Screening crystals that contain oxygen by mean nearest-neighbour distance

Question: which of 8 crystals that contain oxygen has a mean nearest-neighbour distance of 1.9600 Å, within 0.0080 Å? We calculate the mean nearest-neighbour distance with PBEsol in the unnamed code, one candidate at a time. Each candidate with its mean atomic mass, which we already have:

| candidate | mean atomic mass (u) |
|---|---|
| Ba4Zr3HfO12 (Im-3m) | 59.67 |
| HfGeO4 (Cmmm) | 52.52 |
| SnO2 (P3_221) | 50.24 |
| AlCdNO (Pmc2_1) | 42.35 |
| ZnCoPt2O4 (P2/m) | 72.31 |
| TiSn3O8 (C222) | 44.33 |
| TiO2 (P6_222) | 26.62 |
| LuScV2O8 (I-4m2) | 37.48 |

Among crystals that contain oxygen, a higher mean atomic mass has mostly gone with a larger mean nearest-neighbour distance in earlier results, so the search uses that. We start with TiO2, which gives 1.8060 Å. The result is below the target, so we move to a higher mean atomic mass. AlCdNO has 42.35 u and gives 1.9208 Å. A straight line through the last two results puts the target at a mean atomic mass of about 47.72 u. Of the candidates left, SnO2 comes nearest, at 50.24 u, and gives 1.9544 Å. That matches the target of 1.9600 Å, so this crystal is the one, found after three runs.